Target: a band gap of 5.807 eV for Zr3HfO8 (Pmm2), to within 0.020 eV. Variable: shear strain between [100] and [010]. Calculations: HSE06@PBE, GPAW. The calculations used structures previously relaxed with PBE. Calculations are available only at 0, +2.25, +4.5 and +6.75 %.

Starting at +2.25 %, the value obtained is 6.106 eV.

Too high, and with a single point the direction is undetermined. A second run at 0 % yields 6.156 eV.

Since the result moved away from the target, the search turns to the other side, +4.5 %, giving 5.980 eV.

The last step went in the right direction but not far enough. The next run, at +6.75 %, gives 5.802 eV.

This meets the target within the tolerance. No further runs were made.

An interpolated estimate of the setting for exactly 5.807 eV is +6.69 %.